There are 15 lithium interstitials to choose from. The target is a defect formation energy of -0.6 eV, with a tolerance of 0.1 eV. The candidates are calculated one after another with PBEsol in Quantum ESPRESSO. For each candidate, the maximum shift of a host atom is already known from earlier work. The table shows these values.

| candidate | crystal structure | defect | max. shift of a host atom (Å) |
|---|---|---|---|
| Pb5SeS4 | R-3m | Li interstitial, cell of 31 atoms | 0.288 |
| AlIn3O6 | R3 | Li interstitial, cell of 41 atoms | 0.331 |
| NbP | I4_1md | Li interstitial, cell of 37 atoms | 0.168 |
| Si | diamond | Li interstitial, cell of 55 atoms | 0.081 |
| NaHO | Pbcm | Li interstitial, cell of 25 atoms | 1.415 |
| CaCdO2 | P-4m2 | Li interstitial, cell of 33 atoms | 0.339 |
| Ge2SiN4 | I-42d | Li interstitial, cell of 29 atoms | 0.225 |
| GaAlN2 | P-4m2 | Li interstitial, cell of 33 atoms | 0.106 |
| ScN | rock salt | Li interstitial, cell of 33 atoms | 0.197 |
| PbS | rock salt | Li interstitial, cell of 33 atoms | 0.307 |
| BaTiSi3O9 | P-6c2 | Li interstitial, cell of 29 atoms | 0.225 |
| NiO | R-3m | Li interstitial, cell of 29 atoms | 0.281 |
| Al3InO6 | R3 | Li interstitial, cell of 41 atoms | 0.239 |
| PbSe | I4/mmm | Li interstitial, +1% biaxial strain in the (001) plane, cell of 33 atoms | 0.330 |
| Se | P3_221 | Li interstitial, cell of 28 atoms | 0.298 |

Among lithium interstitials, a larger maximum shift of a host atom mostly goes with a lower defect formation energy. This is known from earlier results. It helps us choose the next candidate.

1. First, the Li interstitial in Si is calculated. The result is 0.1 eV.
2. The last result is above the target. So I looked for a larger maximum shift of a host atom. The Li interstitial in NiO has a maximum shift of a host atom of 0.281 Å and gives 1.6 eV.
3. The result for the Li interstitial in NiO moved away from the target, against the rule of thumb. So the maximum shift of a host atom is not all that counts. The search continues. Since the value is too high, the search moves to a larger maximum shift of a host atom. The next candidate is the Li interstitial in CaCdO2, with 0.339 Å. It gives -1.3 eV.
4. Since the value is too low, the search moves to a smaller maximum shift of a host atom. The next candidate is the Li interstitial in Pb5SeS4, with 0.288 Å. It gives -0.3 eV.
5. This is too high. The next choice is the Li interstitial in PbSe, which has a larger maximum shift of a host atom of 0.330 Å. Its result is -0.7 eV.

The target is met by the Li interstitial in PbSe, with -0.7 eV. It took five runs to get there.